Matching a wanted minimum direct gap across crystals of space group R3m

Target: a minimum direct gap of 3.31 eV within 0.10 eV, among 15 crystals of space group R3m. Each candidate is calculated in turn with r2SCAN in VASP. Structures were relaxed beforehand with PBEsol.

Mean atomic mass, already known, for each candidate:

```
candidate    mean atomic mass (u)
MgHgTeSe                    107.9
Ga3In2As5                    81.3
Y2Ni2BiSb                   104.3
ZnBeSe2                      58.1
Mg3ScGaO6                    25.8
ZnHgSeS                      94.3
CdPbTeSe                    131.5
Mg2ZnCd4Se7                  79.7
Ga4AsP3                      55.8
Zn4CdO5                      45.4
Al3In2AsP4                   50.9
MgZn4S5                      44.6
AlInAs2                      72.9
ZnAlInO4                     38.7
AlGaIn2P4                    56.3
```

Among crystals of space group R3m, those with a higher mean atomic mass have mostly had a smaller minimum direct gap in earlier results, which guides the search.

For AlInAs2, the first candidate, minimum direct gap is 0.99 eV. Since the target is undershot, the next candidate is Mg3ScGaO6, whose mean atomic mass is lower at 25.8 u, and it returns 3.30 eV. Match found after two runs: this crystal meets 3.31 eV within tolerance.